Using r2SCAN in GPAW, we determine the strain along [110] under uniaxial stress at which Si5Ge3 (P-43m) attains a maximum zone-centre phonon frequency without LO shift of 473 cm⁻¹, to within 1 cm⁻¹. We compute this quantity only at -2.25, -1.5, -0.75 and 0 %.

A first calculation at -0.75 % gives 477 cm⁻¹.

A second run at -1.5 % gives 481 cm⁻¹. It is needed because the first value is too high and one run does not show which way to move.

A straight line through the last two runs reaches the target at about 0.00 %. The nearest available setting, 0 %, gives 473 cm⁻¹.

The value at 0 %, 473 cm⁻¹, satisfies the target, so we stop after three runs.